We want the strain along [010] under uniaxial stress at which the volume per atom of Hf2TiSi4Ge (Pm) comes to 16.94 Å³, give or take 0.01 Å³, and we are finding it with PET-OMat-S in UPET. Runs are only possible at -1.2, 0, +1.2 and +2.4 %.

We started at 0 % and got 16.88 Å³. So far the result is too low. Since stretching a crystal usually gives it more volume, we moved to +2.4 % next, and that gave 16.99 Å³. Drawing a straight line through the last two results puts the target near +1.3 %. We ran the closest available setting, +1.2 %, and got 16.94 Å³. That does it. At +1.2 % the result is 16.94 Å³, which meets the target of 16.94 Å³, after three runs in total.

Below is the complete list of runs, kept in the order they were made.

```
strain (%)  volume per atom (Å³)
0                          16.88
2.4                        16.99
1.2                        16.94
```